The share of Al replaced by Ga is varied for Hf4ZnAl6Ag (C2/m). The aim is a density of 10.47 g/cm³, with a tolerance of 0.10 g/cm³. SIESTA 5.4.2 computes each run with PBE. Only the following settings can be computed: 0, 33.3, 66.7, 83.3 and 100 %.

We start at 0 %. The result is 8.33 g/cm³. An extreme setting was tried first. The value there is too low. Only one direction is left open. Setting 33.3 % is run next. It yields 9.05 g/cm³. From the last two runs, a straight line gives about 99 %. We take 100 %, the nearest setting. It returns 10.41 g/cm³. This meets the target. The answer is 100 %, with 10.41 g/cm³. The search took three runs.